At which uniaxial strain along x does the band gap of TiO2 (anatase) reach 2.22 eV, within 0.01 eV? PBEsol calculations in the unnamed code answer this. The set of possible settings consists of -3, -2.4, -1.8, -1.2, -0.6 and 0 % and nothing in between.

A first run at -1.8 % returns 2.16 eV. The value is too low. A single run cannot show the direction, so a second run at -3 % follows and gives 2.21 eV. This meets the target: at -3 %, the value is 2.21 eV, close enough to 2.22 eV after two runs.